For a set of 12 crystals of space group Pmmm, a candidate with a Debye temperature of 618.3 K, within 10.0 K, was sought. The calculations were performed with UPET and PET-OMat-S, one candidate at a time. The following table lists the candidates together with their mean nearest-neighbour distance, taken from earlier calculations.

<table>
<tr><th>candidate</th><th>mean nearest-neighbour distance (Å)</th></tr>
<tr><td>MnZnPd2</td><td>2.69</td></tr>
<tr><td>MnFeCoPd</td><td>2.58</td></tr>
<tr><td>Fe3Ni4Pt</td><td>2.52</td></tr>
<tr><td>Sc3GaN4</td><td>2.21</td></tr>
<tr><td>FeNi2Pt</td><td>2.53</td></tr>
<tr><td>Fe3CoNi5Pt3</td><td>2.53</td></tr>
<tr><td>AlCoNiIr</td><td>2.57</td></tr>
<tr><td>Fe2Co3Ni2Pt</td><td>2.50</td></tr>
<tr><td>Cu3Ru</td><td>2.49</td></tr>
<tr><td>Mg2Co3Ni3C2</td><td>2.04</td></tr>
<tr><td>Zr5CrN6</td><td>2.24</td></tr>
<tr><td>NbVW2Si4Ge4</td><td>2.65</td></tr>
</table>

Candidates were selected with the help of earlier results for crystals of space group Pmmm, which show that a larger mean nearest-neighbour distance mostly coincides with a lower Debye temperature.

The first candidate was Fe2Co3Ni2Pt, for which a Debye temperature of 426.8 K was obtained.

As the value was too low, Sc3GaN4 was taken next because of its smaller mean nearest-neighbour distance of 2.21 Å. A value of 753.5 K was obtained.

As the value was too high, Cu3Ru was taken next because of its larger mean nearest-neighbour distance of 2.49 Å. A value of 340.3 K was obtained.

According to a linear estimate, the target corresponded to a mean nearest-neighbour distance of about 2.30 Å. The next candidate was Zr5CrN6 (2.24 Å), which gave 615.1 K.

Agreement within the tolerance was thereby obtained, and the search among the crystals was ended after four runs.